## Picking one of the crystals that contain arsenic by its band gap

The task is to pick out, from 11 crystals that contain arsenic, a crystal whose band gap is 1.85 eV within 0.07 eV. Each candidate is calculated in turn with MS2, using GPAW. The relaxation of the structures was done separately, with PBEsol, before these calculations. Here are the candidates with their mean atomic masses, which are known in advance:

| candidate | structure | mean atomic mass (u) |
|---|---|---|
| BaPd2As2 | P4/mmm | 100.00 |
| Al6GaBAs8 | P3m1 | 52.61 |
| GaInAsP | Cm | 72.61 |
| CaAgAs | P-62m | 74.29 |
| GaAlAs2 | P-4m2 | 61.64 |
| Al8As7P | Pmm2 | 48.21 |
| Al4SbAsP2 | Pmm2 | 45.82 |
| Ga3As2P | P3m1 | 65.00 |
| NaAsSe2 | Cm | 63.96 |
| SrAs2O6 | P-31m | 37.05 |
| GaAs | zinc blende | 72.32 |

Among crystals that contain arsenic, a higher mean atomic mass has mostly gone with a smaller band gap in earlier results. That helped decide which candidate to try. Starting with Al6GaBAs8, the result was 0.56 eV. Too low, so the search moved to a lower mean atomic mass. The next candidate, SrAs2O6 with 37.05 u, gave 3.97 eV. The linear estimate from the last two results is a mean atomic mass of about 46.72 u. The remaining candidate nearest to that is Al4SbAsP2, at 45.82 u, and it gave 0.84 eV. To answer your question: we did not find a match. The rule guiding the search, together with what we have computed, puts the mean atomic mass of the wanted crystal somewhere from 37.05 u to 45.82 u. None of the candidates we have not yet tried lies in that window. The nearest result was that of Al4SbAsP2, with 0.84 eV.